Using LDA in VASP, we searched for the biaxial strain in the (10-10) plane giving a minimum direct gap of 1.366 eV for ZnCdSn2O6 (R3), to within 0.005 eV. Only the settings -1.5, -0.75, 0, +0.75 and +1.5 % were accessible to the calculations.

Starting at 0 %, we obtained 1.419 eV.

Too high, with no direction known from one run: the next run was at +0.75 % and gave 1.367 eV.

This was within the tolerance, and the search ended after two runs.